Search over pressure for a target minimum optical phonon frequency in LaAgSb2 (P4/nmm)

Which pressure gives LaAgSb2 (P4/nmm) a minimum optical phonon frequency of 58 cm⁻¹, within 1 cm⁻¹? Runs with PET-OMAD-S in UPET are used to find it. Runs are available only at 0, 2, 4 and 8 GPa.

The search starts at 0 GPa. The result is 48 cm⁻¹.

The starting setting was the most extreme one available. Its value fell short of the target. Settings on the far side do not exist, so the search moved the other way. With 4 GPa, the value is 55 cm⁻¹.

The last step went the right way but not far enough. The next run is at 8 GPa. It gives 60 cm⁻¹.

The settings 4 GPa and 8 GPa are neighbours. The target of 58 cm⁻¹ lies between their results. Neither result is within the tolerance. The closer one is 8 GPa, with 60 cm⁻¹. A straight line between the two results reaches the target at about 6.4 GPa.